## Crystals that contain nitrogen: search for a prescribed effective electron mass

The aim is to identify which of 11 crystals that contain nitrogen has an effective electron mass of 0.16 mₑ, within 0.03 mₑ. The effective electron mass is calculated for one candidate at a time, using PBE in Quantum ESPRESSO. For all candidates, the band gap has already been calculated. The values are collected below.

```
candidate	structure	band gap (eV)
Al7InN8	P3m1	1.428
YGaN2	I4_1/amd	1.661
HfSiN2O	Cm	3.205
Zr3Si3N8	R3	2.460
YSc2InN4	I-4m2	0.802
Al2GaIn3N6	P3m1	0.353
Ti3Sn3N8	P-6	1.469
AgNO3	R3m	1.751
NaLiSi2Ge2N6	Cm	3.335
MgZn3Si4N8	P1	3.284
Al2Ga3N5	I-4m2	2.307
```

Earlier results for crystals that contain nitrogen show that those with a larger band gap mostly have a larger effective electron mass. This relation is used to guide the choice of candidates.

1. The first candidate is YGaN2, whose effective electron mass comes out as 0.43 mₑ.
2. The target has been exceeded, which calls for a smaller band gap. The next candidate is YSc2InN4, with 0.802 eV, and the result is 0.31 mₑ.
3. This is too high, so a crystal with a smaller band gap is chosen next: Al2GaIn3N6, with a band gap of 0.353 eV. It gives 0.09 mₑ.

After three runs, the workflow stops with no result in the required range. The selection rule, applied to the values computed so far, indicates a band gap between 0.353 eV and 0.802 eV for the wanted crystal. None of the candidates not yet computed lies in this range. The value closest to it is 0.09 mₑ, obtained for Al2GaIn3N6.